**Screening crystals of space group R-3 by minimum direct gap**

Using SIESTA 5.4.2 with vdW-DF-cx, candidates from 12 crystals of space group R-3 are calculated one by one until the minimum direct gap matches 4.86 eV within 0.10 eV. The crystal structures were relaxed beforehand with PBEsol, a different method from the one used for these values. Each candidate's mean atomic mass is given below. It does not need to be calculated:

| candidate | mean atomic mass (u) |
|---|---|
| Al3GaS6 | 34.30 |
| Al3GaO6 | 24.67 |
| BaNi2P2O8 | 34.20 |
| YAlO3 | 32.78 |
| CdSnO3 | 55.82 |
| Ba2Zr2Ti3O12 | 41.72 |
| KSbO3 | 41.77 |
| Al3GaSe6 | 62.45 |
| Ba2Zr2Ge3O12 | 45.63 |
| LiNbO3 | 29.57 |
| NaSbO3 | 38.55 |
| Li2NbBiO6 | 41.18 |

In earlier results for crystals of space group R-3, crystals with a higher mean atomic mass mostly show a smaller minimum direct gap. That is the rule used here to select candidates. The search begins with LiNbO3, whose minimum direct gap is 3.91 eV. That is too low, so the next candidate should have a lower mean atomic mass: Al3GaO6, with 24.67 u. It gives 4.79 eV. That is within the tolerance, so this crystal is the answer, found after two runs.